Goal: among 10 crystals of two elements, a crystal with a Fermi velocity of 6.608 ×10⁵ m/s (within 0.200 ×10⁵ m/s). Each candidate was run singly with HSE12s in the unnamed plane-wave code. For each candidate the mean nearest-neighbour distance had been calculated before. The table gives these values.

| candidate | structure | mean nearest-neighbour distance (Å) |
|---|---|---|
| PtRh3 | Cu3Au type | 2.69 |
| TaNi | P4/nmm | 2.56 |
| TaRh | P4/nmm | 2.59 |
| WMo | CsCl type | 2.72 |
| TaPd | P4/nmm | 2.68 |
| TaMo | CsCl type | 2.78 |
| TaPt | P4/nmm | 2.68 |
| NbMo | CsCl type | 2.77 |
| Au3Pt | Cu3Au type | 2.88 |
| Pd3Pt | Cu3Au type | 2.76 |

Among crystals of two elements, a larger mean nearest-neighbour distance had mostly gone with a higher Fermi velocity in earlier results. The search was steered by this.

First candidate: NbMo. Its Fermi velocity came out as 9.215 ×10⁵ m/s. Above target, so the search went to TaPd, whose mean nearest-neighbour distance of 2.68 Å is smaller. Result: 5.756 ×10⁵ m/s. From a straight line through the last two points, the target lay at a mean nearest-neighbour distance of about 2.70 Å. PtRh3, at 2.69 Å, was the closest match left, and it gave 5.652 ×10⁵ m/s. PtRh3 went the wrong way, against the rule of thumb. The mean nearest-neighbour distance evidently did not decide the result alone. Continued. Result too low. Moved to a larger mean nearest-neighbour distance with WMo (2.72 Å): 6.573 ×10⁵ m/s. WMo met the target with 6.573 ×10⁵ m/s, after four runs.